This entry records a search over biaxial strain in the (001) plane for ZrTiO4 (I-4m2). The target is a mean nearest-neighbour distance of 1.979 Å, within 0.001 Å, and each run is a rigid-ion Morse calculation in LAMMPS. The available runs cover -1.6, -0.8, 0, +0.8 and +1.6 % and nothing in between.

I start at 0 % and get 1.975 Å.

At this point the value was too low, and it is known that stretching a crystal usually moves its atoms apart. Following that, I tried +1.6 %, which gave 1.982 Å.

A straight line through the last two runs reaches the target at about +0.91 %. The nearest setting available is +0.8 %, which gives 1.978 Å.

That is close enough, so no further runs were needed.

Below is the full set of runs mentioned above, from first to last.

```
strain (%)	mean nearest-neighbour distance (Å)
0	1.975
1.6	1.982
0.8	1.978
```